The aim is the strain along [001] under uniaxial stress at which NbVWSi6 (P2) has a volume per atom of 13.688 Å³, to within 0.010 Å³. Calculations use PBE in SIESTA 5.4.2. The choice is limited to -2.4, -1.6, -0.8 and 0 %, since calculations are possible at these settings and at no others.

A first run at -1.6 % yields 13.650 Å³.

It is known that stretching a crystal usually gives it more volume. Because the current value is too low, the next run used -0.8 % and obtained 13.721 Å³.

The search ends without a match. The target of 13.688 Å³ lies between the results for -1.6 % and -0.8 %, which are adjacent settings, yet both miss the tolerance. Of the two, -0.8 % comes closest with 13.721 Å³. Linear interpolation puts the target near -1.17 %.